Target: a volume per atom of 12.8 Å³, within 0.3 Å³, among 13 crystals that contain fluorine. Each candidate is calculated in turn with PBE in CP2K.

Listed below is the mean atomic mass of each candidate, known in advance.

```
candidate          structure  mean atomic mass (u)
LiTaF6                   R-3                 37.73
NaF                rock salt                 20.99
CsCdF3      cubic perovskite                 60.46
CsNaPb2F6                 R3                 68.43
Ca2Ru2N3F3              Fmm2                 38.13
Rb2ScInF6              Fm-3m                 44.47
Ge3SnF8                   C2                 40.72
HgHF            half-Heusler                 73.53
ZnHF            half-Heusler                 28.46
CdSnF6                   R-3                 43.14
Ba3CaF8                Pm-3m                 50.34
CdGeH3F3                Pmmm                 30.63
Bi2Cl5F               I4/mmm                 76.78
```

Guided by earlier results for crystals that contain fluorine, where a higher mean atomic mass mostly came with a larger volume per atom, the search picks candidates accordingly.

1. A first calculation for CdSnF6 returns 16.9 Å³.
2. That is too high, so a crystal with a lower mean atomic mass is next: CdGeH3F3, with a mean atomic mass of 30.63 u. It gives 15.3 Å³.
3. With the result too high, the search moves to NaF, whose mean atomic mass is 20.99 u, a lower value. It yields 13.0 Å³.

Target of 12.8 Å³ met. This crystal is the one the search was after.